For Fe2CoNi (I-4m2), we look for the strain along [110] under uniaxial stress that gives a volume per atom of 11.21 Å³, accepting a deviation of 0.01 Å³. The runs are done with UPET 0.3.1 at the PET-OMat-S level. No settings other than -2.4, -1.2, 0, +1.2 and +2.4 % can be used for a run.

The starting point is -1.2 %, with a result of 11.25 Å³.
Known from physics: stretching a crystal usually gives it more volume. With the current value too high, the search moves to -2.4 % and obtains 11.20 Å³.
Since this value is within the tolerance, we stop here, after two runs.